**Screening of crystals of two elements for a chosen Debye temperature**

Among 13 crystals of two elements, one with a Debye temperature of 211.71 K, within 20.00 K, was sought by calculating candidates in sequence with UPET 0.3.1 and PET-OMAD-S. For each candidate, the mean nearest-neighbour distance was already available from earlier calculations. These values are as follows.

| candidate | mean nearest-neighbour distance (Å) |
|---|---|
| RbCl (rock salt) | 3.27 |
| AuPt (R-3m) | 2.79 |
| TiO2 (I4_1/amd) | 1.93 |
| IrPb (NiAs type) | 2.77 |
| MgPt (WC type) | 2.70 |
| Si2B13 (R-3m) | 1.79 |
| HfO2 (Pa-3) | 2.10 |
| LaPt (Cmcm) | 2.98 |
| CdTe (zinc blende) | 2.81 |
| WN2 (P6_3/mmc) | 1.62 |
| Nb7Au (Im-3m) | 2.82 |
| AlCu (Pmmn) | 2.51 |
| WMo (Cmmm) | 2.71 |

In earlier results for crystals of two elements, those with a larger mean nearest-neighbour distance mostly had a lower Debye temperature. I relied on this when choosing the next candidate. A first calculation for CdTe gave 157.49 K. With the result too low, a smaller mean nearest-neighbour distance was called for, and MgPt (2.70 Å) came next, giving 203.79 K. This crystal is the one that was sought, and the search ended after two runs.